Goal: a substitution energy of 4.466 eV, within 0.200 eV, among 11 indium-doped crystals. Candidates are run singly with r2SCAN in VASP 6.6.1.

For each candidate, the change in volume per atom is available from earlier calculations. The values are as follows.

| candidate | crystal structure | defect | change in volume (%) |
|---|---|---|---|
| MgScGaO4 | R3m | In-doped, cell of 28 atoms | 3.7 |
| Mg5Te3Se2 | R-3m | In-doped, cell of 30 atoms | 1.5 |
| SiC | P6_3mc | In-doped, cell of 32 atoms | 3.2 |
| ZnAl2O4 | spinel | In-doped, cell of 28 atoms | 4.2 |
| Al2CdSO3 | R-3m | In-doped, cell of 28 atoms | 0.7 |
| AlGa2As3 | P6_3mc | In-doped, cell of 36 atoms | 1.3 |
| Zn2SeS | P-4m2 | In-doped, cell of 32 atoms | 2.9 |
| PtSnSe4 | Imma | In-doped, cell of 24 atoms | 1.5 |
| TiMoN2 | P-6 | In-doped, cell of 36 atoms | 1.8 |
| MgCu4Sn | F-43m | In-doped, cell of 24 atoms | 1.2 |
| HfGeSn2O8 | Immm | In-doped, cell of 24 atoms | 1.4 |

Among indium-doped crystals, a larger change in volume per atom has mostly gone with a higher substitution energy in earlier results. The search uses this to choose candidates.

1. First run: In-doped MgCu4Sn, giving 0.854 eV.
2. To raise the value, In-doped MgScGaO4 (change in volume per atom 3.7 %, so larger) is tried: 4.614 eV.

The result lies within the tolerance, so the search stops at this crystal.